The bulk modulus of 13 crystals that contain rhodium is calculated one by one with PET-OMAD-S (UPET 0.3.1) until one reaches 129.2 GPa within 7.0 GPa. Volume per atom for each candidate, from earlier calculations:

```
candidate   structure  volume per atom (Å³)
TaNbRh6        P4/mmm                 14.20
Mg2AgRh       Heusler                 15.85
Rh4Ru3           C2/m                 13.41
PdRh3      Cu3Au type                 13.73
Al6RhIr         P-6m2                 14.26
RhSn        NiAs type                 18.69
AgRh3      Cu3Au type                 14.18
AuRh3            Cmmm                 14.27
TaAl7Rh3W        P312                 14.80
AlRh        NiAs type                 13.83
NbAlRh2        P4/mmm                 14.25
RhBi        NiAs type                 20.55
LiMgRhSn        F-43m                 15.92
```

For crystals that contain rhodium, earlier results give a trend: where the volume per atom is larger, the bulk modulus is mostly lower. The choice of candidates follows this. Began with PdRh3, which gives 267.5 GPa. Too high, so the search moves to a larger volume per atom. RhSn, with 18.69 Å³, gives 140.0 GPa. Above target. The next candidate, RhBi, has a larger volume per atom of 20.55 Å³ and returns 126.1 GPa. This is the crystal sought. Search closed.